The task is to pick out, from 9 crystals of space group P2_13, a crystal whose lattice parameter a is 4.507 Å within 0.070 Å. Candidates are run one after another with PBEsol in VASP.

The table gives the mean atomic mass of every candidate, already known before the search.

```
candidate,mean atomic mass (u)
FeGe,64
MnSi,42
AlPt,111
FeSi,42
NiSi,43
CoSi,44
CsH,67
NaI,75
RhGe,88
```

For crystals of space group P2_13, a higher mean atomic mass has mostly gone with a larger lattice parameter a in earlier results. This guides the choice here. The first crystal calculated is NaI, giving 6.404 Å. Result above target. Next candidate MnSi, whose mean atomic mass of 42 u is lower. It gives 4.472 Å. This is the crystal sought (target 4.507 Å). Search stopped after two runs.